The task is to pick out, from 17 crystals that contain antimony, a crystal whose mean nearest-neighbour distance is 3.41 Å within 0.05 Å. Each candidate is calculated in turn with MS0, using VASP.

The table below gives the known mean atomic mass of each candidate.

| candidate | structure | mean atomic mass (u) |
|---|---|---|
| GaB2SbP2 | P3m1 | 45.84 |
| Ga2In2Sb3As | R3m | 101.16 |
| Al2InSb2P | P3m1 | 73.88 |
| CaCuSb | P6_3/mmc | 75.13 |
| Ba2AuSb | Heusler | 148.35 |
| SiSnPb2Sb4 | I-4 | 131.03 |
| Sr2AuSb | Heusler | 123.49 |
| InB2SbP2 | P3m1 | 53.36 |
| Al4GeSb2Te | I-42m | 68.96 |
| Al2InSb2As | P3m1 | 81.20 |
| AlB2SbP2 | P3m1 | 38.72 |
| Al4In2Sb4AsP | Cm | 77.54 |
| Al2Ga2GeSb2Te | C2 | 79.64 |
| Ga3SbAsP | Imm2 | 72.80 |
| CsZn4Sb2As | P4/mmm | 89.11 |
| Ca2AuSb | Heusler | 99.72 |
| Ga4GeSb2Te | I-42m | 90.33 |

Among crystals that contain antimony, a higher mean atomic mass has mostly gone with a larger mean nearest-neighbour distance in earlier results. That helped decide which candidate to try.

I started with Al4In2Sb4AsP, which gave 2.61 Å.

The value is too low, so the next choice was Sr2AuSb, whose mean atomic mass is higher at 123.49 u. It came out at 3.42 Å.

That matches the target of 3.41 Å within the tolerance, so this is the crystal I was looking for. It took two runs to find it.